## Finding the strain along [0001] under uniaxial stress that gives Si11Ge3 (R3m) a chosen uniaxial stress

Using VASP with revTPSS, we search for the strain along [0001] under uniaxial stress at which Si11Ge3 (R3m) reaches a uniaxial stress of −0.995 GPa, within 0.200 GPa. Calculations are available only at the following settings: -1, -0.5, +0.5 and +1 %.

We start at −1 % and obtain −1.722 GPa. The value so far is too low. Since more stretching needs more tensile stress, the next setting should lie on the side this indicates, so we try −0.5 %. It gives −0.858 GPa. This lies close enough to the target, and we stop here.